### Crystals that contain silicon screened by band gap

Which of 12 crystals that contain silicon has a band gap of 0.76 eV, within 0.10 eV? We calculate the band gap with TASK in GPAW, one candidate at a time. The crystal structures were relaxed beforehand with a different method, PBEsol. Here is the mean atomic mass of each candidate. These values are already known.

```
candidate  structure  mean atomic mass (u)
Si7Sn          P-4m2                  39.4
HfSi2SnO8       Immm                  40.1
ZrSiO4          Cmmm                  30.6
SiGeO4          Cmmm                  27.5
Si5Ge           P3m1                  35.5
MgSiAs2        I-42d                  50.6
ZrSiGe2O8       P2/m                  32.7
Si5Sn           P3m1                  43.2
Hf3Si3N8          C2                  52.3
SiSn        P6_3/mmc                  73.4
SnSiO4          Cmmm                  35.1
SiGeSn2O8       Pmmm                  38.8
```

Earlier results for crystals that contain silicon show that those with a higher mean atomic mass mostly have a smaller band gap. We use this to guide the choice.

First candidate: SiGeSn2O8. Its band gap is 2.57 eV.

The result is too high. We move to a higher mean atomic mass and take Hf3Si3N8 (52.3 u). It gives 2.70 eV.

For Hf3Si3N8, the value went the wrong way. The rule of thumb did not hold here. The mean atomic mass is only part of the story, so we continue. We are above the target. So we look for a higher mean atomic mass. SiSn, at 73.4 u, gives 0.79 eV.

The search is over after three runs: this crystal is the one we were looking for.